Which of 12 point defects in crystals that contain arsenic has a change in volume per atom of 1.170 %, within 0.200 %? To find out, we calculate the change in volume per atom of one candidate after another with PBE in Quantum ESPRESSO. The table below gives the distance to the site's neighbours of the candidates, as obtained in earlier calculations.

\begin{tabular}{lrrr}
\hline
candidate & crystal structure & defect & mean distance to neighbours (Å) \\
\hline
AlBAs2 & R3m & Ge-doped, cell of 28 atoms & 2.572 \\
GaIn3As4 & P-43m & Fe-doped, cell of 32 atoms & 2.444 \\
AlGaAsN & P3m1 & 25\% Mg & 2.104 \\
LaNiIrAs2 & P4/nmm & Cu-doped, cell of 30 atoms & 2.544 \\
Ga5As2PN2 & Cm & 10\% Si & 1.779 \\
TiAs & P6\_3/mmc & Pb-doped, cell of 32 atoms & 2.829 \\
GaIn5As4P2 & Cm & Zn-doped, cell of 24 atoms & 2.455 \\
Ga2In3As2P3 & Cm & Si-doped, cell of 30 atoms & 2.521 \\
AlGa2AsP2 & Imm2 & N-doped, cell of 30 atoms & 2.042 \\
Al4As3P & P-43m & Zn-doped, cell of 32 atoms & 2.454 \\
GaIn2As2P & P3m1 & Ge-doped, cell of 24 atoms & 2.548 \\
GaInAsP & R3m & 14.3\% Zn & 2.419 \\
\hline
\end{tabular}

Since earlier results for point defects in crystals that contain arsenic show that a larger distance to the site's neighbours mostly goes with a larger change in volume per atom, the distance to the site's neighbours serves as a guide in this search.

The search begins with GaInAsP with 14.3% Zn. Its calculated change in volume per atom is -1.984 %. The result lies below the target. We therefore move to a larger distance to the site's neighbours and calculate Pb-doped TiAs (2.829 Å), which yields 1.733 %. That is above the target, so we choose Ge-doped AlBAs2, whose distance to the site's neighbours of 2.572 Å is smaller. It gives 4.159 %. This does not follow the rule of thumb: Ge-doped AlBAs2 takes the result away from the target. Other factors besides the distance to the site's neighbours play a part, and the search goes on. To bring the value down, we go to a smaller distance to the site's neighbours. The candidate Fe-doped GaIn3As4, at 2.444 Å, gives -0.461 %. From a linear estimate through the last two results, the target lies near a distance to the site's neighbours of 2.489 Å. The closest remaining candidate is Si-doped Ga2In3As2P3, at 2.521 Å, which gives 0.357 %. A straight line through the last two results places the target at a distance to the site's neighbours of about 2.598 Å. The closest remaining candidate is Ge-doped GaIn2As2P (2.548 Å), which gives 1.042 %. This is the crystal that was looked for, so the search ends here.